A target density of states near the Fermi level among crystals that contain niobium

Which of 9 crystals that contain niobium has a density of states near the Fermi level of 1.078 states/eV per atom, within 0.010 states/eV per atom? To answer this, HSE06 calculations are run in the unnamed code on one candidate after another. For each candidate, the mean nearest-neighbour distance is already known from earlier calculations. These values are listed below.

```
candidate                  mean nearest-neighbour distance (Å)
HfNb3N4 (I4/mmm)                                          2.21
Nb5Co4W (P4/mmm)                                          2.65
Nb5C2N3 (P-6m2)                                           2.22
BaNbO3 (cubic perovskite)                                 2.21
NbGaN2 (P3m1)                                             1.98
ZrNb2WN4 (P3m1)                                           2.17
NbS (NiAs type)                                           2.51
TiNb2SiC4 (P3m1)                                          1.99
Nb8Cr (I4/mmm)                                            2.75
```

Earlier results for crystals that contain niobium indicate that a larger mean nearest-neighbour distance mostly goes together with a higher density of states near the Fermi level. The choice of candidates was based on this.

For Nb5Co4W, the first candidate, the density of states near the Fermi level is 0.673 states/eV per atom. This is too low, so a crystal with a larger mean nearest-neighbour distance is tried next: Nb8Cr, whose mean nearest-neighbour distance is 2.75 Å. It gives 1.078 states/eV per atom. This crystal is therefore the one that was sought, found after two runs.